Which of 11 crystals of space group P4/mmm that contain tin has a mean nearest-neighbour distance of 2.7530 Å, within 0.0300 Å? We calculate the mean nearest-neighbour distance with revPBE in SIESTA, one candidate at a time.

For every candidate the mean atomic mass is already known. The table gives it.

| candidate | mean atomic mass (u) |
|---|---|
| Ti2SnPbO6 | 52 |
| InCu6Sn | 77 |
| CaTi2SnO6 | 35 |
| Sr2ZrSnO6 | 48 |
| Ba2ZrSnO6 | 58 |
| Ca2ZrSnO6 | 39 |
| InAg6Sn | 110 |
| Zr2SnPbO6 | 60 |
| ZrSnPb2O6 | 72 |
| InSn | 117 |
| TiSnPb2O6 | 68 |

Earlier results for crystals of space group P4/mmm that contain tin show that those with a higher mean atomic mass mostly have a larger mean nearest-neighbour distance. This guides the choice of candidates. For Ca2ZrSnO6, our first candidate, the calculation yields 2.2273 Å. Too low a value calls for a higher mean atomic mass. With 72 u, ZrSnPb2O6 fits, and its calculation yields 2.2631 Å. This result is too low, so we turn to a crystal with a higher mean atomic mass: InAg6Sn, whose mean atomic mass is 110 u. It gives 3.0229 Å. We are above the target and move to InCu6Sn, whose mean atomic mass of 77 u is lower. This gives 2.7630 Å. The result meets the target of 2.7530 Å, so this crystal is the one sought.